### Screening crystals that contain silicon for a wanted effective electron mass

The aim is to find which of 15 crystals that contain silicon has an effective electron mass of 0.371 mₑ, within 0.040 mₑ. The effective electron mass is calculated for one candidate at a time with r2SCAN in the unnamed plane-wave code.

The table below lists the band gap of every candidate, taken from earlier calculations.

```
candidate	structure	band gap (eV)
Zn4SiGe3N8	P1	2.4
Cd2SiSnO6	R3	2.3
LaScSi2O7	C2	5.2
HfSiSn2O8	Cmmm	3.0
Hf3Si3N8	P-6	2.8
Cu2HgSiSeS3	Cm	0.6
TiSiSnO6	P1	4.1
BeAl2SiP4	I-42m	1.6
SiO2	P2_1/c	6.4
SiGeSnO6	P1	3.7
TiNiSi	half-Heusler	0.9
SiSe2	C222_1	2.3
Ag2SiSe3	Cmc2_1	1.0
CdSiAs2	I-42d	1.1
HfSiGe2O8	Cmm2	3.1
```

The choice was guided by earlier results for crystals that contain silicon, among which those with a larger band gap mostly also have a larger effective electron mass.

1. Starting with CdSiAs2, the calculated effective electron mass is 0.077 mₑ.
2. Because this is too low, we move to a larger band gap and calculate SiSe2, whose band gap is 2.3 eV. This gives 1.219 mₑ.
3. A straight line through the last two results suggests a band gap near 1.4 eV. Of those remaining, BeAl2SiP4 (1.6 eV) is closest, and it gives 0.341 mₑ.

The search stopped here, since this crystal gives the required value within the tolerance.